Here the question was which of 12 crystals that contain tantalum reaches a mean nearest-neighbour distance of 1.94 Å, to within 0.02 Å. The candidates were done one after another with AM05 in SIESTA 5.4.2. What we did know from the start is the mean atomic mass of each crystal:

| candidate | mean atomic mass (u) |
|---|---|
| TaSbO5 (P2/m) | 54.67 |
| TaNb2VN4 (Pmm2) | 59.22 |
| TiTa2NbV2C4 (Pm) | 65.26 |
| TaNb2CN2 (Cm) | 67.80 |
| TaNb2CO2 (Cm) | 68.46 |
| Ta3MoN2 (P3m1) | 111.14 |
| Ta3WSi2 (C2) | 130.48 |
| TaNO (P2_1/c) | 70.32 |
| TiTaZnSi (Fmmm) | 80.57 |
| ScTaO4 (C2/m) | 48.32 |
| Sr2TaSnO6 (P4/mmm) | 57.09 |
| TaCu (Cmcm) | 122.25 |

Earlier results for crystals that contain tantalum show that those with a higher mean atomic mass mostly have a larger mean nearest-neighbour distance. That gives a sensible way to choose which candidate to try.

The search begins with TaNb2CN2. Its mean nearest-neighbour distance is 2.22 Å. The result is above the target. I therefore moved to a crystal with a lower mean atomic mass, namely ScTaO4 (48.32 u), which gives 1.93 Å. That is close enough to 1.94 Å, so the search stops with this crystal.